Calculations with PBEsol in FLEUR are run on 10 crystals of space group C2/m in turn. The aim is a Fermi velocity of 6.765 ×10⁵ m/s. The tolerance is 0.300 ×10⁵ m/s. The mean atomic mass of every candidate is already known and is listed below.

```
candidate  mean atomic mass (u)
Fe3Ni                        57
TiAl                         37
Bi                          209
MgPb                        116
GaPb                        138
TaNbMo2                     116
In2Cu                        98
CoCu                         61
Cu3Pt                        96
AlPb                        117
```

Earlier results cover crystals of space group C2/m. They show that a higher mean atomic mass mostly comes with a higher Fermi velocity. The workflow uses this to pick candidates.

The search begins with GaPb, which gives a Fermi velocity of 11.207 ×10⁵ m/s. Since the value is too high, the next crystal needs a lower mean atomic mass. Cu3Pt has a mean atomic mass of 96 u. Its calculated value is 6.610 ×10⁵ m/s. Its result matches the target of 6.765 ×10⁵ m/s within the tolerance. This crystal is the one sought.